**A crystal with the wanted effective hole mass among crystals that contain indium**

The question is which of 10 crystals that contain indium has an effective hole mass of 0.12 mₑ, within 0.02 mₑ. I calculate the effective hole mass with TASK in VASP, one candidate at a time. The structures come from an earlier relaxation with r2SCAN, not with the method used here. The minimum direct gap of each candidate is known from earlier calculations and appears in the table below.

| candidate | minimum direct gap (eV) |
|---|---|
| AlGa2InSb4 (P3m1) | 0.583 |
| MgInAsSe (R3m) | 1.675 |
| AlGa4In3N8 (Pm) | 1.728 |
| Al2InAsP2 (Cm) | 2.619 |
| In2BP3 (I-4m2) | 0.858 |
| YV2InO8 (I-4) | 2.889 |
| AlGa4In3As8 (Pm) | 0.839 |
| In6AsN5 (P31m) | 0.336 |
| Ga2InSb3 (Imm2) | 0.462 |
| Sc2AlIn2N5 (R3m) | 2.434 |

I let earlier results for crystals that contain indium guide the choice. In those, the effective hole mass is mostly larger where the minimum direct gap is larger.

My first calculation is for Ga2InSb3 and gives 0.07 mₑ.

Too low, so I move to a larger minimum direct gap. AlGa2InSb4 has 0.583 eV and comes out at 0.12 mₑ.

This meets the target 0.12 mₑ within the tolerance, and the search ends with this crystal.